**A wanted density for CrWO6 (P2_1/m): finding the right biaxial strain in the (001) plane**

Here it is shown how the biaxial strain in the (001) plane can be found at which the density of CrWO6 (P2_1/m) equals 5.564 g/cm³ to within 0.008 g/cm³. Each run is a calculation with rev-vdW-DF2 in VASP 6.6.1. Runs are restricted to a fixed set of settings, namely 0, +1, +2 and +3 %.

To begin with, a calculation is made at 0 %. It gives 5.642 g/cm³.

A value that is too high has been obtained. As stretching a crystal usually lowers its density, the next run is made at +2 %. This run yields 5.579 g/cm³.

The value has moved towards the target, but not far enough. So the setting is moved further in the same direction, to +3 %, where 5.539 g/cm³ is obtained.

Settings +2 % and +3 % are neighbours, and their results enclose the target, 5.564 g/cm³. Neither of them is close enough, so the search ends without a match. The best result, 5.579 g/cm³, is given by +2 %. By linear interpolation, the target would be reached at about +2.4 %.